The aim is to find, among 11 crystals of space group Fmmm, one whose formation energy is -0.4808 eV/atom within 0.0300 eV/atom. Candidates are done one at a time, with WC in SIESTA.

For each candidate, the volume per atom is already known from earlier calculations. The values follow.

```json
[
  {"candidate": "NbReB", "volume per atom (Å³)": 12.367},
  {"candidate": "Rb2Cu3S4", "volume per atom (Å³)": 23.185},
  {"candidate": "TiMo4", "volume per atom (Å³)": 15.531},
  {"candidate": "Y3InAs2Br6", "volume per atom (Å³)": 30.142},
  {"candidate": "Rb2Ni3S4", "volume per atom (Å³)": 21.522},
  {"candidate": "NbMo4", "volume per atom (Å³)": 15.880},
  {"candidate": "TiReB", "volume per atom (Å³)": 11.593},
  {"candidate": "Rb2Pt3S4", "volume per atom (Å³)": 24.659},
  {"candidate": "Rb2Co3S4", "volume per atom (Å³)": 21.184},
  {"candidate": "TaMo4", "volume per atom (Å³)": 15.883},
  {"candidate": "YIn3As2Br6", "volume per atom (Å³)": 30.177}
]
```

Earlier results on crystals of space group Fmmm give a trend. Where the volume per atom is larger, the formation energy is mostly lower. The choice of candidate follows it.

The first calculation, for Rb2Pt3S4, gives -0.8026 eV/atom.

That is too low. The next candidate has a smaller volume per atom. It is Rb2Co3S4, at 21.184 Å³, and it gives -0.7801 eV/atom.

Since this falls short of the target, the search moves to a smaller volume per atom. NbMo4 has 15.880 Å³ and gives -0.0500 eV/atom.

Since this exceeds the target, the search moves to a larger volume per atom. TaMo4 has 15.883 Å³ and gives -0.0608 eV/atom.

The expected range for the volume per atom is 15.883 Å³ to 21.184 Å³. It follows from the results so far and the rule that guided the search. No untried candidate lies inside it. The closest result was Rb2Co3S4's, at -0.7801 eV/atom. The search ends here.